We ask which of 17 crystals of space group Cm that contain oxygen has a shear modulus of 52.87 GPa, within 2.00 GPa. We compute the shear modulus for one candidate at a time with SevenNet-0 in SevenNet.

Known values of the mean nearest-neighbour distance, from earlier calculations, are listed for each candidate in the table.

| candidate | mean nearest-neighbour distance (Å) |
|---|---|
| NaSn2HO5 | 1.84 |
| Lu2AlGaO6 | 1.93 |
| Nb3SbO10 | 1.92 |
| Al3InO6 | 1.83 |
| Mg2ZnCd2O5 | 2.04 |
| MgZnCd3O5 | 2.07 |
| ScAlGa2O6 | 1.89 |
| Mg3In2SiO8 | 1.92 |
| Mg5CuO6 | 2.03 |
| LuScTa2O8 | 1.98 |
| In2Cd3GeO8 | 2.07 |
| NaCo5O3F5 | 2.00 |
| Ag2HgSiTeSe2O | 2.23 |
| TaVCdO6 | 1.87 |
| MgZn5O6 | 2.00 |
| Mg2SiGeO6 | 1.76 |
| Mg3In2GeO8 | 1.97 |

Earlier results for crystals of space group Cm that contain oxygen show that a larger mean nearest-neighbour distance mostly goes with a lower shear modulus. This trend guides the choice of candidates.

The first candidate is Mg5CuO6. Its shear modulus comes out as 41.88 GPa. Since the value is below the target, we try Mg3In2GeO8, with a smaller mean nearest-neighbour distance of 1.97 Å. This gives 52.21 GPa. The search is complete after two runs, as this crystal meets the target within the tolerance.